### Shear strain between [11-20] and [0001] required for a given mean nearest-neighbour distance in NbN (WC type)

The aim is the shear strain between [11-20] and [0001] giving NbN (WC type) a mean nearest-neighbour distance of 2.229 Å, within 0.002 Å, found by LAK calculations in VASP. The computed data cover only the settings 0, +1.2, +2.4 and +3.6 %.

A first calculation at +3.6 % yields 2.217 Å. The next run uses +1.2 % and gives 2.239 Å. It lies on the only remaining side, because the first run, at an extreme setting, was too low.

A straight line through the last two runs reaches the target at about +2.3 %, and the nearest available setting, +2.4 %, gives 2.228 Å. The result matches the target of 2.229 Å within the tolerance, so the search ends after three runs.